At which biaxial strain in the (0001) plane does the volume per atom of ZrSnSe3S (P3m1) reach 24.181 Å³, within 0.030 Å³? Calculations with CHGNet 0.3.0+D3(BJ) in the chgnet package answer this. Calculations are available only at -1, 0, +1 and +2 %.

The search begins at −1 %, giving 23.641 Å³. The value so far is too low. Since stretching a crystal usually gives it more volume, the next setting is 0 %, which gives 23.836 Å³.

A linear estimate from the last two runs puts the target near +1.8 %. The closest setting available is +2 %, which gives 24.198 Å³. The result is within the tolerance, so the search stops here, after three runs.